At which biaxial strain in the (001) plane does Rb2InAgCl6 (Fm-3m) have a mean nearest-neighbour distance of 2.752 Å, within 0.001 Å? Calculations with PET-OMat-S+D3(BJ) in UPET provide the answer. It is worth keeping in mind that the runs are limited to a fixed set of settings, namely -1.5, -1, -0.5 and 0 %.

At 0 %, the starting point, the result is 2.777 Å. As stretching a crystal usually moves its atoms apart, and the present value is too high, the search moves towards -1 %. With this setting we obtain 2.761 Å. A linear estimate based on the last two runs places the target at roughly -1.56 %. At -1.5 %, the closest setting we can use, the result is 2.752 Å. This result is close enough to the target of 2.752 Å, and the search stops after three runs.